This search looks for the biaxial strain in the (100) plane at which the density of ZrHfO4 (Pc) comes to 8.198 g/cm³, to within 0.020 g/cm³. LDA calculations, run in VASP. We can compute at -2, -1, 0, +1 and +2 %, and at no setting in between.

At -1 % the result is 8.342 g/cm³. As stretching a crystal usually lowers its density, a value that is too high calls for a step toward 0 %. That run gives 8.239 g/cm³. The last step helped but fell short. Going on to +2 % gives 8.046 g/cm³. The results at 0 % and +2 % lie on either side of the target. +1 % gives 8.139 g/cm³. The target of 8.198 g/cm³ is bracketed by the neighbouring settings 0 % and +1 %, yet both results miss the tolerance. The nearer one is 0 %, giving 8.239 g/cm³. A straight line between them reaches 8.198 g/cm³ at about +0.4 %. No available setting meets the target.